Finding the biaxial strain in the (001) plane that sets the minimum direct gap of VTl3Se4 (I-43m)

This search looks for the biaxial strain in the (001) plane at which VTl3Se4 (I-43m) has a minimum direct gap of 1.385 eV, within 0.010 eV. Each run uses LDA in CP2K 2026.2. Runs are available only at -4.5, -3, -1.5 and 0 %.

The first run, at 0 %, gives 1.445 eV. The starting setting was the most extreme one available. Its value exceeded the target. Settings on the far side do not exist, so the search moved the other way. With -1.5 %, the value is 1.385 eV. The search finished after two runs. The last result is within the tolerance.